Goal: a minimum direct gap of 0.189 eV for Zn3In2S6 (P3m1), within 0.020 eV, by adjusting the biaxial strain in the (0001) plane. Calculations: PBE+D3, SIESTA. I have 0, +1.2, +2.4 and +3.6 % to choose from when setting up runs, and nothing in between.

I began with +2.4 % and got 0.389 eV. The result is too high. I made a second run at +1.2 % to find the direction, and it gives 0.285 eV.

The linear estimate from the last two points is about +0.1 %. I ran the closest available setting, 0 %, and got 0.200 eV. This meets the target of 0.189 eV within the tolerance, and I stopped after three runs.